Which of 14 crystals that contain calcium has a refractive index of 2.19, within 0.03? The refractive index is calculated with PBE in Quantum ESPRESSO, one candidate at a time. The table below lists the minimum direct gap of each candidate, taken from earlier calculations.

| candidate | structure | minimum direct gap (eV) |
|---|---|---|
| Ba2CaMoO6 | Fm-3m | 2.2 |
| Ca3CdF8 | Pm-3m | 5.1 |
| CaCN2 | R-3m | 4.4 |
| CaHfO3 | cubic perovskite | 4.1 |
| SrCaF4 | P4/mmm | 6.8 |
| CaLiF3 | cubic perovskite | 6.6 |
| Ca3PbF8 | Pm-3m | 5.7 |
| CaSnB2O6 | R-3 | 4.0 |
| CaMgF4 | Cmmm | 6.7 |
| CaZrO3 | cubic perovskite | 3.6 |
| CaCO3 | Ama2 | 4.9 |
| Ca3PI3 | Pm-3m | 1.3 |
| RbCa4AsO3 | P-6m2 | 1.7 |
| CaSnF6 | R-3 | 5.4 |

For crystals that contain calcium, earlier results indicate that the refractive index is mostly lower where the minimum direct gap is larger, which informs the choice of candidate. For the first candidate, Ca3PI3, the result is 2.41. Too high. Next comes Ba2CaMoO6, whose minimum direct gap is larger at 2.2 eV, and it gives 2.19. That value lies within the tolerance, and the search among crystals ends here after two runs.